Finding the biaxial strain in the (0001) plane that gives CdTe (wurtzite) a chosen mean nearest-neighbour distance

I want to find the biaxial strain in the (0001) plane at which CdTe (wurtzite) has a mean nearest-neighbour distance of 2.8782 Å, within 0.0004 Å. For this I use PBE in VASP 6.6.1. Runs are possible at 0, +1, +2 and +3 %, and at no other settings.

To start, I take +3 % and get 2.8794 Å. The current result is too high. I use the fact that stretching a crystal usually moves its atoms apart, so +2 % is the natural next step. It gives 2.8775 Å. I end the search without a match. Settings +2 % and +3 % bracket 2.8782 Å, yet both miss it by more than the tolerance. I report +2 %, the closer one, with 2.8775 Å, and note that linear interpolation puts the target near +2.4 %.